**Finding the share of Zn replaced by Mg at which Zn4SeS3 (Pmm2) reaches a wanted mean nearest-neighbour distance**

Using UPET 0.3.1 with PET-OMat-S, we search for the share of Zn replaced by Mg at which the mean nearest-neighbour distance of Zn4SeS3 (Pmm2) equals 2.41 Å, allowing 0.01 Å. Runs can be performed at 0, 25, 50 and 75 %, but not at any intermediate setting.

We start at 0 %, which gives 2.37 Å.

Our first choice was an extreme setting, and its result was too low. All remaining candidates therefore lie on one side, and 50 % comes next, with a result of 2.41 Å. This is within the tolerance, so the search ends here after two runs.